Candidates from crystals of three elements with a target density

One candidate at a time, the density of 13 crystals of three elements is calculated with PBEsol in VASP until one comes to 6.63 g/cm³, within 0.40 g/cm³. Each candidate's mean atomic mass is available in advance, as listed here.

| candidate | structure | mean atomic mass (u) |
|---|---|---|
| LiCdAu6 | P4/mmm | 162.6 |
| HfSi3O8 | P2/m | 32.6 |
| Hf3SiSe8 | C2/m | 99.6 |
| ScRuP | P-62m | 59.0 |
| ZrGe5N8 | R-3m | 40.5 |
| Si6SnC5 | P31m | 28.9 |
| ScAl2Sb3 | P-6m2 | 77.4 |
| RbOs2O6 | Fd-3m | 62.4 |
| BaHfN2 | P4/nmm | 86.0 |
| Rb3KBr4 | Pm-3m | 76.9 |
| Ga3InN4 | Pm-3m | 47.5 |
| AlGa4Sb5 | Cm | 91.5 |
| Au4IN | I-4m2 | 154.8 |

Earlier results for crystals of three elements show that those with a higher mean atomic mass mostly have a higher density. This guides the choice. Run 1 is Si6SnC5. Its density is 3.83 g/cm³. To bring the value up, RbOs2O6 is taken next, with a higher mean atomic mass of 62.4 u. It gives 7.15 g/cm³. Joining the last two results by a straight line, the target corresponds to a mean atomic mass near 57.2 u. Next is ScRuP, at 59.0 u, giving 6.72 g/cm³. The target value 6.63 g/cm³ is met by this crystal, and the search stops.